### On the pressure required for a given mean nearest-neighbour distance of V2GeO (Cmmm)

This section seeks the pressure that brings the mean nearest-neighbour distance of V2GeO (Cmmm) to 2.106 Å within 0.002 Å, using a series of PBEsol calculations in VASP 6.6.1. The set of settings at which calculations were possible is limited to 0, 4, 8, 12 and 16 GPa.

The search begins at 16 GPa, where the value obtained is 2.068 Å.

The search has so far produced a value that is too low. As pressure usually brings the atoms closer together, the next run is made at 8 GPa, which returns 2.091 Å.

The last two results, joined by a straight line, indicate a setting of about 2.8 GPa. The next run uses the closest available value, 4 GPa, and gives 2.105 Å.

This value meets the target of 2.106 Å within the tolerance, so no further runs are required.